Among 11 films that contain nickel, one with a work function of 4.998 eV, to within 0.060 eV, is sought. Each candidate is calculated in turn with r2SCAN in the unnamed plane-wave code.

Below is the mean nearest-neighbour distance of each candidate, taken from earlier calculations.

| candidate | crystal structure | film | mean nearest-neighbour distance (Å) |
|---|---|---|---|
| NiPdSiGe(100) | Pmn2_1 | 10.0 Å | 2.3343 |
| LaNi2SiSn(100) | I4mm | 6.4 Å | 2.4216 |
| Al3Ni2Au3(110) | P4mm | 4.6 Å | 2.5185 |
| VNi3(100) | I4/mmm | 3.5 Å | 2.3432 |
| BeNi(110) | CsCl type | 9.1 Å | 2.2186 |
| Al5NiCu4(010) | Cm | 6.1 Å | 2.4445 |
| Sc5NiAg4(110) | P4/mmm | 9.3 Å | 2.7564 |
| NiPdSi2(010) | Pmn2_1 | 5.4 Å | 2.3235 |
| LaNi2P2(100) | I4/mmm | 5.9 Å | 2.3544 |
| MnNiF6(11-20) | R-3 | 7.4 Å | 1.8001 |
| NiPd2IrGe2(010) | P2_1/m | 7.5 Å | 2.4081 |

Among films that contain nickel, a larger mean nearest-neighbour distance has mostly gone with a smaller work function in earlier results. The search uses this to pick the next candidate.

1. LaNi2P2(100) comes first and gives a work function of 3.815 eV.
2. This is too low, so a crystal with a smaller mean nearest-neighbour distance is next: BeNi(110), at 2.2186 Å. It gives 5.197 eV.
3. Linear estimation places the target at a mean nearest-neighbour distance near 2.2382 Å. Among the candidates left, NiPdSi2(010) lies nearest, at 2.3235 Å, and its result is 4.995 eV.

This crystal satisfies the target, and no further candidates are needed.